### Finding a target band gap among crystals that contain aluminium

You wanted to know which of the 14 crystals that contain aluminium has a band gap of 5.35 eV, within 0.20 eV. Since the band gap has to be calculated for one candidate at a time, I ran them one after another with mBJ in VASP. I should add that the structures used here had already been relaxed with r2SCAN.

I started from the known mean atomic mass of each candidate, listed in the table below.

```
candidate        structure  mean atomic mass (u)
AlBiO3                 R3c                 56.79
AlGa3Sb3As            Amm2                 84.54
LuAlO3            P6_3/mmc                 49.99
Sc2AlGaO6               Cm                 28.26
LaAlO3                Imma                 42.78
Sc3AlIn2N6            C2/m                 39.63
YScAlN3               P3m1                 33.81
LaLuScAlO6              R3                 48.18
AlGaCu2Te2Se2           C2                 79.62
AlB2N3                P3m1                 15.10
AlP            zinc blende                 28.98
NaZn2AlTe4           I-42m                 86.39
Al2Ga2Sb3As            R3m                 79.20
ScAlO3            P6_3/mmc                 23.99
```

Earlier results for crystals that contain aluminium show that those with a higher mean atomic mass mostly have a smaller band gap, and I used this to guide the choice.

1. For AlGaCu2Te2Se2, the first one I calculated, the result was 1.21 eV.
2. Being too low, the result pointed to a crystal with a lower mean atomic mass. That was ScAlO3, at 23.99 u, with a result of 5.38 eV.

That matches 5.35 eV, so this crystal is the one the search was after.